To find the strain along [110] under uniaxial stress that brings the maximum zone-centre phonon frequency without LO shift of Sc2AlGaN4 (I-4) to 652.8 cm⁻¹ (within 1.0 cm⁻¹), I ran a series of PBEsol calculations with the unnamed code. The choice is limited to -3, -1.5, 0, +1.5 and +3 %, so any answer has to be one of those.

The run at 0 % is the starting point, and it yields 639.9 cm⁻¹. This falls short of the target. To find out which way to move, the next run is at +1.5 %, and it comes out at 635.1 cm⁻¹. The linear estimate through the last two runs is about -4.0 %. Running the nearest setting, -3 %, gives 652.8 cm⁻¹. That meets the target within the tolerance, and the search ends here.